# LuYMgOs (F-43m): finding the right strain along [110] under uniaxial stress for a target volume per atom

What strain along [110] under uniaxial stress puts the volume per atom of LuYMgOs (F-43m) at 20.703 Å³? Within 0.007 Å³ is good enough. We try settings one by one with PBEsol in VASP. We can't pick any setting we like. We can run at -0.8, 0, +0.8 and +1.6 %, and only there.

Start with 0 %. It comes out at 20.651 Å³. So far the value is too low. We know that stretching a crystal usually gives it more volume. So the next setting is +1.6 %. It gives 20.755 Å³. A linear estimate from the last two runs says about +0.80 %. Closest available is +0.8 %. It gives 20.700 Å³. This one is within the tolerance. So we are finished. It took three runs.